**Locating the pressure that sets the volume per atom of LaYGa4Pt4 (P4mm)**

The aim was to find the pressure that brings the volume per atom of LaYGa4Pt4 (P4mm) to 17.71 Å³, within 0.10 Å³. The calculations used PET-OMat-S in UPET. Calculations are available only at 0, 4, 8, 12 and 16 GPa.

The initial run at 0 GPa resulted in 19.27 Å³. So far the result is too high. It is known that pressure lowers the volume per atom. The search therefore moves to 8 GPa. There the value is 18.16 Å³. From the last two runs, a linear estimate puts the target at about 11.2 GPa. The run at the nearest setting, 12 GPa, yielded 17.72 Å³. This lies within the tolerance of the target value. No further runs are needed.